Screening germanium-doped crystals that contain nitrogen for substitution energy

Which of 8 germanium-doped crystals that contain nitrogen has a substitution energy of 2.4 eV, within 0.2 eV? The substitution energy is calculated with LDA in VASP, one candidate at a time.

Earlier calculations give the change in volume per atom for every candidate, as listed below.

| candidate | crystal structure | defect | change in volume (%) |
|---|---|---|---|
| AlN | wurtzite | Ge-doped, cell of 36 atoms | 1.561 |
| ScGaIn4N6 | P3m1 | Ge-doped, cell of 36 atoms | -1.578 |
| B2PN | R3m | Ge-doped, cell of 28 atoms | 0.641 |
| Ga3As2N | P3m1 | Ge-doped, cell of 24 atoms | -0.233 |
| Ga3AsPN | P3m1 | Ge-doped, cell of 24 atoms | 0.732 |
| V3Bi3N8 | Pm | Ge-doped, cell of 28 atoms | -5.573 |
| GaAlN2 | P-4m2 | Ge-doped, cell of 32 atoms | 5.319 |
| Mg2SiSnN4 | I-4 | Ge-doped, cell of 32 atoms | 1.251 |

Earlier data on germanium-doped crystals that contain nitrogen show that the substitution energy is mostly higher where the change in volume per atom is larger. This holds for germanium-doped crystals that contain nitrogen and directs the search.

The search starts with Ge-doped Ga3AsPN, which gives 1.5 eV. The target lies above this value, so Ge-doped AlN, at a larger change in volume per atom of 1.561 %, is calculated next: 5.0 eV. This is too high, so a crystal with a smaller change in volume per atom is next: Ge-doped Mg2SiSnN4, at 1.251 %. It gives 2.4 eV. This crystal satisfies the target, and no further candidates are needed.